From 12 crystals that contain aluminium, a crystal with a formation energy of -1.9249 eV/atom, within 0.0700 eV/atom, was sought. Each candidate was calculated individually with PBE in SIESTA.

The search was guided by the known mean atomic mass of each candidate, given in the table below.

\begin{tabular}{lrr}
\hline
candidate & structure & mean atomic mass (u) \\
\hline
AlGaAu2S4 & I-4 & 77 \\
KAlAgF5 & Pmmm & 34 \\
AlGa4Sb3AsP & P1 & 78 \\
GaAl3N4 & R-3m & 26 \\
LaAl2P & P6\_222 & 56 \\
Y3AlN4 & P-43m & 44 \\
Nb3AlPtMo3 & R3 & 99 \\
Al4Ga2SbAs5 & P3m1 & 62 \\
Ti3Al4 & C2/m & 36 \\
Al2CuAuO4 & P-6m2 & 47 \\
AlIn4AuAs5P & Cm & 91 \\
Al2NiCu & Heusler & 44 \\
\hline
\end{tabular}

Earlier results for crystals that contain aluminium had shown a tendency for those with a higher mean atomic mass to have a higher formation energy as well, and the search made use of this. A first calculation for AlGa4Sb3AsP yielded a formation energy of -0.2363 eV/atom. The next candidate, KAlAgF5, was chosen for its lower mean atomic mass of 34 u, because the previous value was too high. It gave -2.8232 eV/atom. The straight line through the previous two results reached the target at a mean atomic mass of about 49 u. Among those left, Al2CuAuO4 was nearest, at 47 u, and its result was -1.9573 eV/atom. This crystal met the requirement, and the search ended after three runs.